For WSiSn2O8 (R3m), the aim is an effective hole mass of 3.136 mₑ within 0.010 mₑ, reached by varying the pressure. The runs use r2SCAN in VASP 6.6.1. Runs can be carried out at 0, 0.5, 1 and 2 GPa, and at no other setting.

The opening run is made at 0 GPa and gives 3.275 mₑ. The value from the first run, made at the end of the available range, is too high. The search accordingly moves to the settings that remain on one side, beginning with 1 GPa, which gives 3.139 mₑ. This meets the target: at 1 GPa, the value is 3.139 mₑ. The search took two runs.